For In (I4/mmm), we seek the pressure at which the mean nearest-neighbour distance comes to 3.29 Å within 0.01 Å, using PBE calculations in GPAW. Calculations are available only at 0, 1, 2, 3 and 4 GPa, so the answer must be chosen from these settings.

The first run, at 3 GPa, gives 3.27 Å. The value so far is too low. Since pressure usually brings the atoms closer together, the next run uses 2 GPa, which gives 3.29 Å. This meets the target of 3.29 Å within the tolerance, and no further runs are needed.